# Dependence of the maximum atomic spin moment of Mn2Sb (P4/nmm) on biaxial strain in the (001) plane

The aim is to find the biaxial strain in the (001) plane for which Mn2Sb (P4/nmm) has a maximum atomic spin moment of 3.305 μB, to within 0.008 μB. Calculations with PBE, carried out in VASP, serve this purpose. Only the settings -2.4, -1.6, -0.8 and 0 % are accessible to calculation.

An initial calculation at -1.6 % yields 3.203 μB. As the value is too low and the direction of change is not yet known, a second run at -2.4 % is performed, with a result of 3.148 μB.

A linear estimate based on the last two results places the target near -0.12 %. The run is therefore made at 0 %, the closest available setting, and yields 3.308 μB. The result is therefore close enough to the target of 3.305 μB, and the search ends after three runs.